At which biaxial strain in the (001) plane does NbSbO4 (Pna2_1) reach a volume per atom of 13.35 Å³, within 0.02 Å³? We settle this with PBEsol calculations done in the unnamed plane-wave code. The available settings are -1, -0.5, 0, +0.5 and +1 %, and any answer must come from this list.

The first run, at 0 %, gives 13.44 Å³.
Our current value was too high. Physics helps here: stretching a crystal usually gives it more volume. That fixes the side of the next setting, −1 %, and the run there gave 13.24 Å³.
The last two runs define a straight line that crosses the target at about −0.45 %. At −0.5 %, the closest setting we can use, the result is 13.34 Å³.
That result falls inside the tolerance, and the search ends after three runs.